Among crystals of space group P3m1 that contain sulfur, a crystal with the wanted minimum direct gap

The question for this entry: which of 8 crystals of space group P3m1 that contain sulfur has a minimum direct gap of 1.22 eV, within 0.01 eV? We calculate the minimum direct gap with LDA in Elk, one candidate at a time. Before these calculations, all structures had been relaxed with r2SCAN+D3(BJ).

We have the mean atomic mass for all candidates in hand. Here it is.

```
candidate  mean atomic mass (u)
WMoSe2S2                  83.64
Mo2TeS3                   69.28
PtSnS4                    73.67
ZrSeS                     67.42
W2Se3S                   106.11
W2TeSeS2                 106.40
ZrSnSe2S2                 72.00
Mo2Se3S                   76.81
```

A useful guide for crystals of space group P3m1 that contain sulfur: in earlier results, a higher mean atomic mass mostly came with a larger minimum direct gap. We choose candidates with this in mind.

First up is W2TeSeS2, with a result of 1.28 eV. Too high. The next candidate is W2Se3S, with a lower mean atomic mass of 106.11 u, and it gives 1.22 eV. W2Se3S gives 1.22 eV, within tolerance. We needed two runs to find it.